Using PBEsol in SIESTA, we searched for the pressure at which the change in volume per atom of MgZn2SeS2 (P3m1) came to -1.390 %, within 0.200 %. Calculations could be done only for the settings 1, 2, 3 and 4 GPa, and no values between or beyond these were available.

The search began at 3 GPa, with a result of -3.879 %. The value was below the target. Since one run could not show the direction, a second run was made at 2 GPa, which gave -2.621 %. The last two runs, joined by a straight line, pointed to about 1.0 GPa. Since the nearest available setting was 1 GPa, the run was made there. It gave -1.393 %. This was within the tolerance of the target, so the search ended.

All the runs described above are listed in the table below, in the order in which they were carried out.

<table>
<tr><th>pressure (GPa)</th><th>change in volume (%)</th></tr>
<tr><td>3</td><td>-3.879</td></tr>
<tr><td>2</td><td>-2.621</td></tr>
<tr><td>1</td><td>-1.393</td></tr>
</table>